**Matching a required minimum direct gap within a set of crystals that contain germanium**

Using GPAW at the PBEsol level, I search 13 crystals that contain germanium for a minimum direct gap of 1.624 eV, with a tolerance of 0.100 eV, calculating one candidate at a time. The table gives the formation energy of every candidate, as obtained in earlier calculations.

| candidate | structure | formation energy (eV/atom) |
|---|---|---|
| Fe2GeSeS2 | Pc | -0.53 |
| ZrSi2GeO8 | C2 | -2.56 |
| Ge2CO6 | C222 | -1.27 |
| Ca2Ge | Pnma | -0.63 |
| TiGeO4 | R-3m | -2.27 |
| CdGeP2 | I-42d | -0.10 |
| Ca2GeO4 | P-3m1 | -2.44 |
| Mg2GeS2O2 | Cm | -1.55 |
| Ba3GeTe4 | Pm-3m | -1.18 |
| SiGeO4 | P321 | -2.17 |
| HfGe4SnO8 | P2/m | -1.74 |
| Hf5GeN8 | Pm | -1.27 |
| Y4HfGe3O14 | R-3m | -2.95 |

In earlier results for crystals that contain germanium, candidates with a higher formation energy mostly showed a smaller minimum direct gap. I choose the next candidate accordingly.

Ba3GeTe4 is calculated first and gives 1.039 eV. The result falls short of the target. I therefore choose Mg2GeS2O2, whose formation energy is lower at -1.55 eV/atom, and obtain 1.044 eV. The value lies below the target, so I select HfGe4SnO8, with a lower formation energy of -1.74 eV/atom. I find 1.560 eV. This crystal matches the target of 1.624 eV within the tolerance, so it is the one I was looking for. The search took three runs.